## Finding the biaxial strain in the (001) plane at which NiSi2 (fluorite) reaches a target volume per atom

This section seeks the biaxial strain in the (001) plane that brings the volume per atom of NiSi2 (fluorite) to 13.40 Å³, within 0.01 Å³. The calculations are done with PBE in VASP. Only the settings -0.75, 0, +0.75 and +1.5 % were available for the runs.

At +0.75 %, the first run yields 13.50 Å³. It is known that stretching a crystal usually gives it more volume. With the present value too high, the next run therefore uses 0 %, which yields 13.45 Å³. Drawing a straight line through the last two results puts the target at about -0.75 %, so the next run is at -0.75 %, the nearest setting available. It gives 13.40 Å³. With this value inside the tolerance, the search is complete after three runs.